**Tuning the volume per atom of Ba2ScTaO6 (P4/mmm) by biaxial strain in the (001) plane**

At which biaxial strain in the (001) plane does the volume per atom of Ba2ScTaO6 (P4/mmm) come to 13.77 Å³, within 0.03 Å³? I used PET-OMat-S calculations in UPET 0.3.1 to find out. My runs can be set up at -3.6, -2.4, -1.2 and 0 % and nowhere else.

At 0 %, the first run gives 14.41 Å³. So far the value is too high. Since stretching a crystal usually gives it more volume, I moved to -2.4 %, which gives 13.98 Å³. A straight line through the two latest runs points to about -3.6 %. The nearest available setting is -3.6 %, where I obtained 13.78 Å³. This meets the target: at -3.6 % the result is 13.78 Å³, after three runs in all.

The table below lists all runs described above, in the order in which I made them.

```json
[
  {"strain (%)": 0, "volume per atom (Å³)": 14.41},
  {"strain (%)": -2.4, "volume per atom (Å³)": 13.98},
  {"strain (%)": -3.6, "volume per atom (Å³)": 13.78}
]
```